For AlN (rock salt), the biaxial strain in the (111) plane is sought at which the mean nearest-neighbour distance equals 2.0434 Å within 0.0020 Å. All runs use PBE+D2 in Quantum ESPRESSO 7.5. The data cover the settings -1.6, -0.8, 0, +0.8 and +1.6 % and no others.

The search begins at 0 %, with a result of 2.0235 Å. So far the result is too low, and stretching a crystal usually moves its atoms apart. The search therefore moves to +0.8 %, which gives 2.0336 Å. A straight line through the last two runs reaches the target at about +1.58 %. The nearest available setting is +1.6 %, which gives 2.0437 Å. That result meets the target of 2.0434 Å within the tolerance, so no further runs are needed.